The question is which strain along [001] under uniaxial stress brings the volume per atom of SnO2 (rutile) to 12.555 Å³ within 0.005 Å³. It is answered by runs with PET-OMat-S in UPET. Results can be obtained at -3, -2, -1 and 0 % only.

The first run is at 0 % and gives 12.628 Å³.

So far the value is too high. It is known that stretching a crystal usually gives it more volume. This points to -2 % as the next setting. The result is 12.558 Å³. This meets the target of 12.555 Å³. The search took two runs.